### Screening crystals that contain zirconium by density

Which of 14 crystals that contain zirconium has a density of 7.466 g/cm³, within 0.200 g/cm³? We answer this by calculating the density with PBE in Quantum ESPRESSO 7.5, one candidate after the other. For every candidate, the mean atomic mass is known beforehand and given below.

\begin{tabular}{lr}
\hline
candidate & mean atomic mass (u) \\
\hline
ZrHfN2 (Pmmn) & 74.43 \\
Zr3N4 (I-43d) & 47.10 \\
ZrHf4N5 (R-3m) & 87.52 \\
ZrSiO4 (I4\_1/a) & 30.55 \\
Zr3VCN3 (Amm2) & 47.33 \\
Zr2VRu3Si3 (Amm2) & 68.98 \\
Zr2Pb3O7 (I4/mmm) & 76.34 \\
Ba2ZrTiO6 (Amm2) & 50.97 \\
ZrIrSi3 (I4mm) & 73.54 \\
NaLiZr4O8 (F-43m) & 37.34 \\
Zr2HfTiO8 (Cmm2) & 44.73 \\
ZrB2 (P6/mmm) & 37.61 \\
ZrTaN2 (P4/mmm) & 75.05 \\
Zr3HfS8 (P-43m) & 59.05 \\
\hline
\end{tabular}

To choose the next candidate, the workflow relies on earlier results for crystals that contain zirconium: in these, a higher mean atomic mass mostly comes with a higher density.

1. For the first candidate, ZrHf4N5, the calculation gives 12.297 g/cm³.
2. The result is above the target. We move to a crystal with a lower mean atomic mass, Ba2ZrTiO6 at 50.97 u, and obtain 5.865 g/cm³.
3. The linear estimate from the last two results is a mean atomic mass of about 60.07 u. We take Zr3HfS8, the nearest candidate left with 59.05 u, and obtain 4.742 g/cm³.
4. The result for Zr3HfS8 does not follow the rule of thumb and moves away from the target. We keep in mind that the mean atomic mass is not the only factor and go on. Since the value is too low, we pick Zr2Pb3O7, whose mean atomic mass is higher at 76.34 u. The calculation gives 8.197 g/cm³.
5. From a straight line through the last two points, the target should lie near a mean atomic mass of 72.68 u. Among the remaining candidates, ZrIrSi3 (73.54 u) is closest, and it yields 7.524 g/cm³.

This is the crystal the search was looking for.